# Screening crystals of four elements by effective electron mass

The goal here is to find, among 11 crystals of four elements, a crystal with an effective electron mass of 0.61 mₑ, within 0.02 mₑ. Each candidate is calculated separately with r2SCAN in the unnamed code. The band gap of each candidate is known from earlier calculations and is listed below.

<table>
<tr><th>candidate</th><th>band gap (eV)</th></tr>
<tr><td>BaHfAl2O6 (R32)</td><td>3.8</td></tr>
<tr><td>Th4SeS3O4 (I4mm)</td><td>1.5</td></tr>
<tr><td>Zn2Cd2Te3Se (P3m1)</td><td>0.7</td></tr>
<tr><td>LiAl3Ag2Te6 (P31m)</td><td>0.5</td></tr>
<tr><td>ScBiSeO2 (Cmcm)</td><td>1.3</td></tr>
<tr><td>Zn3CdTe3Se (P3m1)</td><td>0.7</td></tr>
<tr><td>Mg2Zn3TeSe4 (R3m)</td><td>1.1</td></tr>
<tr><td>Sr2ZrPbO6 (Fm-3m)</td><td>3.2</td></tr>
<tr><td>Mg4SiGeO8 (F-43m)</td><td>4.8</td></tr>
<tr><td>ScAlGa4N6 (Cm)</td><td>2.8</td></tr>
<tr><td>Sr2ZrSnO6 (P4/mmm)</td><td>3.4</td></tr>
</table>

Earlier results for crystals of four elements show that those with a larger band gap mostly have a larger effective electron mass. We use this to guide the choice of the next candidate.

A first calculation for Sr2ZrPbO6 gives 0.38 mₑ.

That is too low. Moving to a larger band gap, we take BaHfAl2O6, whose band gap is 3.8 eV. Its result is 0.60 mₑ.

The search ends here, as this crystal matches what we were looking for.